Runs with PBEsol in Quantum ESPRESSO are to find the strain along [11-20] under uniaxial stress at which the transverse strain of HfTi2Nb2N5 (R-3m) is 0.7 %, within 0.1 %. Settings other than -2.4, -1.2, +1.2 and +2.4 % cannot be run.

First run at +2.4 %: -0.7 %. Because a crystal that is stretched in one direction usually shrinks across it and the current value is too low, +1.2 % is tried next. It gives -0.3 %.

The last step helped but fell short, so -1.2 % is next, giving 0.3 %. By a linear estimate the target lies at about -2.8 %. Next run at -2.4 %, the nearest setting: 0.7 %. That meets the target of 0.7 % within tolerance after four runs. Search complete.

Each run made so far appears below, in the order it was made.

| strain (%) | transverse strain (%) |
|---|---|
| 2.4 | -0.7 |
| 1.2 | -0.3 |
| -1.2 | 0.3 |
| -2.4 | 0.7 |